## Volume per atom of Ta4VC5 (R-3m) as a function of biaxial strain in the (0001) plane

This section determines, by PET-OMat-S calculations in UPET, the biaxial strain in the (0001) plane that brings the volume per atom of Ta4VC5 (R-3m) to 11.09 Å³ within 0.02 Å³. The set of permitted settings is restricted to -1, 0, +1 and +2 %.

Starting at 0 %, the result is 10.81 Å³. The setting +1 % is chosen next, since the value so far is too low and stretching a crystal usually gives it more volume. The calculation at +1 % gives 10.94 Å³.

A straight line through the two most recent runs puts the target at roughly +2.2 %. The next run uses +2 %, the closest possible setting, and yields 11.08 Å³. The result lies within the tolerance, so the search ends here.

A complete record of the runs, in the order carried out, is given below.

```
strain (%)  volume per atom (Å³)
0                          10.81
1                          10.94
2                          11.08
```